The aim is a minimum direct gap of 4.15 eV (tolerance 0.03 eV) for AlN (zinc blende), to be reached by varying the biaxial strain in the (111) plane. Calculations use PBEsol in VASP. Only the settings -2, -1, 0, +1 and +2 % are admissible for the calculations.

We start at 0 % and obtain 4.08 eV. Too low, but a single point leaves the direction open, so a second run follows at -2 %. It yields 4.25 eV. The last two results, joined by a straight line, meet the target at roughly -0.8 %. At -1 %, the nearest setting, the calculation yields 4.17 eV. The search is complete after three runs, since this value matches the target within the tolerance.

All runs described above are listed below in the order performed.

\begin{tabular}{lr}
\hline
strain (\%) & minimum direct gap (eV) \\
\hline
0 & 4.08 \\
-2 & 4.25 \\
-1 & 4.17 \\
\hline
\end{tabular}